We look for the share of K replaced by Ag at which the mean nearest-neighbour distance of K (fcc) equals 3.43 Å, allowing a tolerance of 0.09 Å. The answer comes from calculations with PET-OMAD-S in UPET 0.3.1. The data set covers the settings 0, 25, 50, 75 and 100 % and no others.

A first calculation at 75 % yields 3.09 Å. Since the result is too low and a single run gives no direction, the next calculation is at 50 %. The result is 3.45 Å. This meets the target within the tolerance, and the search stops after two runs. For reference, interpolating between the runs gives about 51.4 % as the setting for exactly 3.43 Å.